The question here is which strain along [0001] under uniaxial stress gives CsSbP2O8 (P-3) a transverse strain of 0.31 %, within 0.03 %. We calculate the transverse strain with MACE-MPA-0, using MACE 0.3.16. Our runs are limited to the settings -1.6, -0.8, +0.8 and +1.6 %.

The first run, at +1.6 %, gives -0.27 %. So far the result is too low. We know that a crystal that is stretched in one direction usually shrinks across it. This points to +0.8 %, which yields -0.14 %. From a linear estimate based on the last two runs, we expect the target near -1.97 %. We run at -1.6 %, the closest available setting, and obtain 0.29 %. Since the value is within the tolerance, the search ends.